# Finding the biaxial strain in the plane normal to [001] that gives RbBr (rock salt) a chosen band gap

The aim here is to find the biaxial strain in the plane normal to [001] at which the band gap of RbBr (rock salt) reaches 4.18 eV, to within 0.01 eV. This was done with calculations using PBEsol in the unnamed plane-wave code. Only a fixed set of settings was available for the calculations, namely -2.5, -2, -1, -0.5, 0, +0.5, +1, +2, +2.5 and +3 %, so the answer has to be one of these.

At 0 %, the first calculation gives 4.22 eV.

As the value is too high and the right direction is not yet known, the next run was at +1 %. It gives 4.18 eV.

As this falls within the tolerance, no further runs were needed.